# Finding the biaxial strain in the (0001) plane that gives ZnBeSe2 (R3m) a chosen volume per atom

Our goal: tune the biaxial strain in the (0001) plane until the volume per atom of ZnBeSe2 (R3m) comes to 20.37 Å³, to within 0.02 Å³. Each run is an r2SCAN calculation done in GPAW 26.7.0. Keep in mind that runs are possible only at 0, +0.5, +1 and +1.5 %, and at no other setting.

First we try 0 %. The result is 19.92 Å³. The result is too low. It helps to recall that stretching a crystal usually gives it more volume. Following that, we try +1 %, which gives 20.22 Å³.

A straight line through the two most recent points crosses the target at about +1.50 %. Running at the nearest setting, +1.5 %, gives 20.37 Å³. Close enough, so no further runs are needed.